## Biaxial strain in the (0001) plane needed for a given minimum direct gap in Ba2SO (R-3m)

Runs with PBE+D3(BJ) in CP2K are used to find the biaxial strain in the (0001) plane at which Ba2SO (R-3m) reaches a minimum direct gap of 2.212 eV. A deviation of up to 0.007 eV is accepted. The runs are limited to -1, 0, +1 and +2 %.

The first run, at -1 %, gives 2.113 eV. The first run at an extreme setting gave a value that was too low. This leaves settings on one side only. We therefore try 0 %. The result is 2.166 eV. Drawing a straight line through the last two results gives about +0.9 %. The nearest setting we can use is +1 %. There the value is 2.212 eV. This result meets the target. The search stops after three runs.